Locating the pressure at which Sm2TiAlO6 (P4/mmm) reaches a target lattice parameter a

Search over pressure for Sm2TiAlO6 (P4/mmm). Goal: lattice parameter a 3.851 Å ± 0.002 Å. Each run uses PBE in VASP 6.6.1. The available settings are limited to 0, 1.5, 3 and 4.5 GPa.

First run, at 0 GPa: 3.861 Å. The result so far is too high, and pressure usually shortens the lattice parameters. This points to 3 GPa, which gives 3.841 Å. By a linear estimate the target lies at about 1.5 GPa. The next run is at the nearest available setting, 1.5 GPa: 3.851 Å. This is within tolerance. The search ends.

All runs described above are listed below in the order performed.

| pressure (GPa) | a (Å) |
|---|---|
| 0 | 3.861 |
| 3 | 3.841 |
| 1.5 | 3.851 |